Finding the pressure that gives ScAlGaInAs4 (Pm) a wanted lattice parameter b

At which pressure does the lattice parameter b of ScAlGaInAs4 (Pm) reach 4.09 Å, within 0.01 Å? We answer this with r2SCAN calculations in VASP. Keep in mind that runs can be done at 0, 0.5, 1 and 2 GPa and nowhere in between.

We start at 0 GPa and get 4.14 Å.
The value is too high. Since pressure usually shortens the lattice parameters, the next setting to try is 1 GPa, which gives 4.12 Å.
From the last two runs, a linear estimate puts the target at about 2.50 GPa. At 2 GPa, the nearest available setting, the result is 4.09 Å.
This is within the tolerance, so the search stops here.